Among 12 crystals that contain sulfur, one with a Debye temperature of 266.8 K, within 6.0 K, is sought. Calculations use PBE in VASP 6.6.1, for one candidate at a time. The known mean atomic mass of the candidates is as follows.

| candidate | structure | mean atomic mass (u) |
|---|---|---|
| Zn4CdTeS4 | R3m | 63.0 |
| Mg3SO2 | P-3m1 | 22.8 |
| MgSnS2 | P4/mmm | 51.8 |
| AlAgSeS | I2_12_12_1 | 61.5 |
| ZnCdHgS3 | P3m1 | 79.1 |
| MgCd2S3 | P6_3mc | 57.6 |
| Rb8SeS3 | Pm-3m | 71.6 |
| MgPb2SeS2 | Immm | 97.0 |
| Zn3CdSe2S2 | Pm | 66.3 |
| Ba2SeS | P4/mmm | 96.4 |
| HfTiS4 | Pc | 59.1 |
| Cs2Al2S3O | R-3m | 54.0 |

Earlier work on crystals that contain sulfur shows a trend. A higher mean atomic mass mostly comes with a lower Debye temperature. The next candidate is chosen with this in mind. First comes MgSnS2. Its result is 349.2 K. The value exceeds the target. A higher mean atomic mass is called for. Zn4CdTeS4 has 63.0 u and gives 276.4 K. A straight line through the last two results puts the target at a mean atomic mass of about 64.5 u. Of the crystals left, Zn3CdSe2S2 comes nearest, with 66.3 u. It gives 266.4 K. This meets the target of 266.8 K, so the search ends here.